Using PBEsol in the unnamed plane-wave code, we calculate the density of 12 crystals that contain scandium in sequence until one reaches 6.446 g/cm³ within 0.200 g/cm³. The following table gives the known mean atomic mass of every candidate.

| candidate | structure | mean atomic mass (u) |
|---|---|---|
| ScAl2SbO6 | R3 | 31.67 |
| ScHfN2 | P4/mmm | 62.87 |
| LiScAuSn | F-43m | 91.89 |
| ScInSiGeO7 | P1 | 33.86 |
| ScRh3B | Pm-3m | 72.90 |
| Sc3HfN4 | Pm-3m | 46.17 |
| Sc2AlGa4InO12 | P1 | 35.13 |
| LaScIn2O6 | R32 | 50.95 |
| YScInN3 | P3m1 | 48.45 |
| MgScCu2 | Heusler | 49.09 |
| Sc3AlC | Pm-3m | 34.77 |
| BaSc2NbO6 | R32 | 41.61 |

Guided by earlier results for crystals that contain scandium, in which the density is mostly higher where the mean atomic mass is higher, the search proceeds accordingly.

1. We start with Sc3AlC, which gives 3.238 g/cm³.
2. Since the value lies below the target, we choose ScHfN2, a crystal with a higher mean atomic mass (62.87 u). It returns 9.311 g/cm³.
3. Linear estimation gives a mean atomic mass of about 49.61 u for the target. Among the candidates left, MgScCu2 lies nearest at 49.09 u, and its result is 5.199 g/cm³.
4. Drawing a straight line through the last two results suggests a mean atomic mass near 53.27 u. The nearest remaining candidate is LaScIn2O6 (50.95 u), giving 6.391 g/cm³.

This is the crystal sought, and the search ends after four runs.